The bulk modulus across crystals of space group P1 and the search for a desired value

Calculations with UPET, using PET-OMat-S+D3(BJ), are performed candidate by candidate in order to find which of 16 crystals of space group P1 has a bulk modulus of 54.7 GPa, within 5.0 GPa. For each candidate the volume per atom has been computed before, and the results are set out here.

```
candidate,volume per atom (Å³)
TaNbSb2,20.78
Ga5Sb2AsP2,23.84
Ga12BiSb2As3P6,23.12
Zn10Te3SeS6,22.12
Al7Sb3As3P,24.85
In7Sb3As3P,30.71
Si3GeSn2C4,13.98
ScAl2Ga2N5,9.40
Rb2Au2ICl5,31.08
AlGa2SbAs2,24.79
Te7Se5,29.14
Bi3Sb3Te3Se4S2,28.46
Si2GeSn3C4,15.16
YTaBr5Cl3,31.23
Mg3Zn5Te2Se6,25.31
Bi6Sb2Te10SeS,32.50
```

Among crystals of space group P1, a larger volume per atom has generally gone together with a lower bulk modulus in earlier results. The search makes use of this. We begin with Bi3Sb3Te3Se4S2, which gives 34.3 GPa. As the result falls short of the target, the next candidate should have a smaller volume per atom. Mg3Zn5Te2Se6, with 25.31 Å³, yields 51.7 GPa. As the value lies within the tolerance of the target, this crystal is the one sought, found after two runs.